Search among crystals that contain mercury for a target maximum zone-centre phonon frequency without LO shift

This search covers 9 crystals that contain mercury. It looks for a maximum zone-centre phonon frequency without LO shift of 336.4 cm⁻¹, within 5.0 cm⁻¹. Each run is a Stillinger-Weber calculation in LAMMPS for a single candidate.

For each candidate, the bulk modulus was calculated earlier. The table below collects these values.

| candidate | structure | bulk modulus (GPa) |
|---|---|---|
| Zn3HgTe2SeS | Cm | 67.50 |
| Zn2CdHgTe4 | R3m | 48.31 |
| Hg4Te3Se | R3m | 44.37 |
| ZnHg4Se5 | R3m | 54.63 |
| ZnCd2Hg2Se5 | Imm2 | 54.96 |
| ZnHg2S3 | P3m1 | 81.82 |
| Zn3CdHgTe5 | Cm | 48.31 |
| Zn2CdHg3Se6 | P3m1 | 56.80 |
| Cd2HgS3 | Imm2 | 63.41 |

The choice of candidates relies on earlier results for crystals that contain mercury. There, the maximum zone-centre phonon frequency without LO shift mostly rises with the bulk modulus. Those with a higher bulk modulus mostly have a higher maximum zone-centre phonon frequency without LO shift.

Hg4Te3Se is calculated first. It gives 202.3 cm⁻¹. The value lies below the target. So the next candidate should have a higher bulk modulus. Cd2HgS3 is chosen, at 63.41 GPa. Its result is 373.9 cm⁻¹. The last two results define a straight line. It reaches the target near a bulk modulus of 59.25 GPa. Zn2CdHg3Se6 is the nearest candidate left, at 56.80 GPa. It gives 313.1 cm⁻¹. After three runs, the search is closed without a result. By the guiding rule and the values obtained, the wanted crystal should have a bulk modulus between 56.80 GPa and 63.41 GPa. No remaining candidate has a bulk modulus in that range. The nearest value came from Zn2CdHg3Se6, at 313.1 cm⁻¹.